Using the unnamed code at the PBEsol level, I search for the pressure that brings the density of Co2Ni2RuSi10 (R3m) to 5.385 g/cm³, with a tolerance of 0.020 g/cm³. I could only run calculations at 0, 3, 6 and 12 GPa, so the answer is restricted to these settings.

A first calculation at 12 GPa results in 5.529 g/cm³.

At this point my result was too high. It is known that pressure raises the density, so the next setting I chose was 3 GPa, and it yielded 5.303 g/cm³.

Drawing a straight line through the two most recent results, I place the target at about 6.3 GPa. The calculation at 6 GPa, the closest setting available, yields 5.382 g/cm³.

This matches the target of 5.385 g/cm³ within the tolerance, so I stopped the search after three runs.